We are given 14 crystals that contain yttrium and need one with a longitudinal speed of sound of 4.56 km/s, to within 0.20 km/s. Candidates are calculated one by one using PET-MAD-S 1.6+D3(BJ) in UPET 0.3.1. From earlier calculations we already have the volume per atom for every candidate:

| candidate | structure | volume per atom (Å³) |
|---|---|---|
| YSc2N3 | P-3m1 | 12.23 |
| YScN2 | P4/nmm | 12.97 |
| YSc2InN4 | R-3m | 12.29 |
| Y6ScAlN8 | C2/m | 13.36 |
| YAgS2 | P3m1 | 22.98 |
| YSc4AlN6 | Pm | 11.33 |
| Y3AlGa3InN8 | Pm | 14.06 |
| RbYF4 | R-3m | 16.74 |
| Y2Sc3Al2N7 | R3m | 11.20 |
| YSc4Al4GaN10 | C2 | 10.13 |
| Y2AlGa3In2N8 | Pm | 13.78 |
| Li2LuYF8 | I-4 | 11.52 |
| YSc5N6 | P2/m | 11.69 |
| Y2Sc5N7 | C2/m | 12.11 |

Since earlier results for crystals that contain yttrium show that a larger volume per atom mostly comes with a lower longitudinal speed of sound, the volume per atom serves as a guide. To start, we take YSc4AlN6, which gives 8.91 km/s. To bring the value down, RbYF4 is calculated (volume per atom 16.74 Å³, larger): 4.81 km/s. Too high, then. Next is YAgS2, whose volume per atom of 22.98 Å³ is larger, and it yields 4.34 km/s. Taken together, the results so far and the rule that guided the search place the wanted crystal at a volume per atom between 16.74 Å³ and 22.98 Å³. None of the untried candidates falls in that interval, so the search ends here without a match. The closest result was that of YAgS2, at 4.34 km/s.